Calculations with r2SCAN in the unnamed plane-wave code are used to find the biaxial strain in the (001) plane at which the volume per atom of CaSn3Se2S2 (P4/mmm) equals 26.11 Å³ to within 0.09 Å³. Only -2, -1, 0, +1 and +2 % are available as settings for the runs.

Starting at 0 %, the result is 25.69 Å³. Status: the value is too low. It is known that stretching a crystal usually gives it more volume. Setting +2 % lies on the side this indicates, and its result is 26.59 Å³. By a linear estimate the target lies at about +0.9 %. The nearest setting, +1 %, is run next and gives 26.14 Å³. This agrees with the target within tolerance, which ends the search.